Target: a minimum direct gap of 1.60 eV within 0.10 eV, among 10 crystals that contain nitrogen. Each candidate was calculated individually with GAM using VASP 6.6.1. Earlier calculations give the following values of the mean nearest-neighbour distance for the candidates.

\begin{tabular}{lrr}
\hline
candidate & structure & mean nearest-neighbour distance (Å) \\
\hline
MgSiN2 & I-42d & 1.841 \\
Y3Sc2InN6 & P-3m1 & 2.370 \\
Sc2Al3InN6 & P-3m1 & 2.140 \\
Mg3AsN & Pm-3m & 2.311 \\
BeSiN2 & I-42d & 1.757 \\
NaPN2 & I-42d & 1.838 \\
Sc2Ga3InN6 & P-3m1 & 2.214 \\
Mg3PN & Pm-3m & 2.264 \\
CuPN2 & I-42d & 1.782 \\
AgPN2 & I-42d & 1.856 \\
\hline
\end{tabular}

Among crystals that contain nitrogen, a larger mean nearest-neighbour distance has mostly gone with a smaller minimum direct gap in earlier results, and the selection was made accordingly. For CuPN2, the first candidate, the calculated minimum direct gap is 2.50 eV. The value lies above the target. MgSiN2, whose mean nearest-neighbour distance is larger at 1.841 Å, was calculated next and gives 4.03 eV. Against the rule of thumb, MgSiN2 lies further from the target. Other factors than the mean nearest-neighbour distance evidently matter. The search continues. To lower the result, a candidate with a larger mean nearest-neighbour distance was selected: Mg3PN, with 2.264 Å. It gives 1.38 eV. A straight line through the last two results puts the target at a mean nearest-neighbour distance of about 2.229 Å. Of the remaining candidates, Sc2Ga3InN6 (2.214 Å) comes nearest and gives 1.60 eV. The target is met by Sc2Ga3InN6, which gives 1.60 eV. The search took four runs.